# Setting the strain normal to the plane of Ti2CdPb (Pmmm) by varying the biaxial strain in the (001) plane

At which biaxial strain in the (001) plane does the strain normal to the plane of Ti2CdPb (Pmmm) come to 1.2 %, within 0.1 %? This is determined with r2SCAN+rVV10 in the unnamed plane-wave code. Calculations are available for -1.5, -0.75, +0.75 and +1.5 % only.

At +1.5 %, the first run yields -1.0 %. The result is too low, and a crystal that is stretched in a plane usually gets thinner across it. The next setting is therefore -0.75 %, for which 0.6 % is obtained. A straight line through the last two runs reaches the target at about -1.59 %. The nearest available setting, -1.5 %, gives 1.2 %. This is within the tolerance, and the search is ended.